Which thickness of a film with (110) faces brings InN (zinc blende) to the wanted band gap

I searched for the thickness of a film with (110) faces at which the band gap of InN (zinc blende) is 1.186 eV, give or take 0.040 eV, using PBEsol in GPAW. For the setting itself, the options are limited to 3.5, 7, 10.6 and 14.1 Å.

First I tried 14.1 Å and got 0.314 eV.

After the first result came back too low at an end of the range, the search could only go one way. 10.6 Å was next in line and returned 0.431 eV.

The step was in the right direction but too short, so the next run was at 7 Å, giving 0.652 eV.

Moving further in the same direction, to 3.5 Å, gave 1.160 eV.

This lands close enough to the target of 1.186 eV, and the search ended after four runs.

The table that follows lists the same runs again, in the order in which they were made.

| thickness (Å) | band gap (eV) |
|---|---|
| 14.1 | 0.314 |
| 10.6 | 0.431 |
| 7 | 0.652 |
| 3.5 | 1.160 |